For Ca4ZnO5 (I4/mmm), the task is to tune the strain along [001] under uniaxial stress until the band gap is 2.453 eV to within 0.008 eV. The calculations were done with WC in SIESTA. For the geometries, I used structures that had already been relaxed with PBE, a different method. Runs are limited to -0.8, 0, +0.8 and +1.6 %, and no other settings are available.

First run: 0 %, giving 2.505 eV. The value is above the target, but a single run doesn't show the direction. A second run at -0.8 % gives 2.559 eV. A straight line through the last two runs hits the target at about +0.77 %. The nearest setting available is +0.8 %, which gives 2.453 eV. That sits within the tolerance of the target, so no further runs are needed. Total: three runs.

Here are all the runs described above, in the order I ran them:

```
strain (%)  band gap (eV)
0                   2.505
-0.8                2.559
0.8                 2.453
```